The aim here is to find the thickness of a film with (110) faces that gives Ni (fcc) a density of states near the Fermi level of 1.746 states/eV per atom within 0.006 states/eV per atom. All calculations were done with PBEsol in VASP 6.6.1. Only 3.7, 8.6, 13.5 and 18.4 Å can be used as settings.

Starting at 8.6 Å, I obtain 1.840 states/eV per atom.
Because the result is too high and a single point gives no direction, the next run was at 3.7 Å. It yields 1.844 states/eV per atom.
The last step went in the wrong direction, so I moved to the other side, to 13.5 Å. It gives 1.748 states/eV per atom.
This falls within the tolerance, which ends the search after three runs.